At which strain along [010] under uniaxial stress does the density of CoRu (C2/m) reach 10.739 g/cm³, within 0.006 g/cm³? Calculations with MACE-MPA-0 in MACE answer this. Settings other than 0, +0.75, +1.5 and +2.25 % are not available.

The search begins at 0 %, giving 10.760 g/cm³.

With the value too high and given that stretching a crystal usually lowers its density, the next run uses +0.75 %. It gives 10.728 g/cm³. No setting meets the tolerance. The target 10.739 g/cm³ lies between the results for 0 % and +0.75 %, but neither is close enough. The nearest is +0.75 %, with 10.728 g/cm³. Linear interpolation reaches the target at about +0.49 %.